The goal is a mean nearest-neighbour distance of 2.029 Å for SnO2 (Pbcn), within 0.002 Å. We vary the biaxial strain in the (010) plane and calculate each setting with rigid-ion Morse in LAMMPS. We can run the calculations only at -2, -1, 0, +1 and +2 %.

The first run, at 0 %, gives 2.019 Å.

So far the result is too low. We know that stretching a crystal usually moves its atoms apart, so the next run uses +1 % and gives 2.026 Å.

The last step goes the right way but not far enough, so we continue to +2 %. It gives 2.034 Å.

Between +1 % and +2 % there is no further setting to try, and neither result falls within the tolerance of the target. The best we have is +1 %, which gives 2.026 Å. Interpolating linearly, 2.029 Å would lie at about +1.4 %.